# Finding the shear strain between [001] and [110] at which BAs (zinc blende) reaches a target mean nearest-neighbour distance

At which shear strain between [001] and [110] the mean nearest-neighbour distance of BAs (zinc blende) comes to 2.034 Å, within 0.001 Å, is settled here by calculations with GFN1-xTB in tblite. Within this work, runs are possible at 0, +1.12, +2.25 and +3.38 % and at no other settings.

The first run, at 0 %, gives 2.039 Å.

A value that is too high at an end of the range leaves just one direction to go. So the search moves to +2.25 %. This run gives 2.028 Å.

The last two runs, joined by a straight line, place the target at about +1.0 %. At +1.12 %, the nearest setting to that, the result is 2.034 Å.

This is within the tolerance, so the search ends here.

Gathered here, in order of execution, are all the runs discussed in the preceding paragraphs.

| strain (%) | mean nearest-neighbour distance (Å) |
|---|---|
| 0 | 2.039 |
| 2.25 | 2.028 |
| 1.12 | 2.034 |